For 11 crystals of four elements, r2SCAN calculations in GPAW 26.7.0 determine the minimum direct gap one crystal at a time until one matches 0.896 eV within 0.100 eV.

Each candidate already has a formation energy from earlier calculations. The table collects these values.

| candidate | structure | formation energy (eV/atom) |
|---|---|---|
| SrHf2PbO6 | P4/mmm | -3.162 |
| InCuSi2O6 | R3 | -2.103 |
| Lu4Cu4Se7S | Imm2 | -1.196 |
| Pb4TeSe2S | P4/mmm | -0.602 |
| CaMgNF | I-4m2 | -2.000 |
| Mg2GePbO4 | Cm | -1.780 |
| Cd4Te2SeS | P-42m | -0.649 |
| Zn3Cd3TeS5 | P3m1 | -0.804 |
| MgZn2Hg2S5 | Imm2 | -0.825 |
| Sc2SiGeO7 | Cm | -3.070 |
| Hf2SiSnO8 | I-4m2 | -2.956 |

This trend holds for crystals of four elements in earlier results: as the formation energy gets higher, the minimum direct gap mostly gets smaller. It guides which candidate comes next.

1. The first candidate is MgZn2Hg2S5, with a minimum direct gap of 1.479 eV.
2. Too high, so we choose Pb4TeSe2S, whose formation energy is higher at -0.602 eV/atom. Its result is 0.338 eV.
3. A linear estimate from the last two results places the target near a formation energy of -0.711 eV/atom. The closest remaining candidate is Cd4Te2SeS, at -0.649 eV/atom, which yields 0.911 eV.

That matches the target of 0.896 eV within the tolerance, and the search ends after three runs.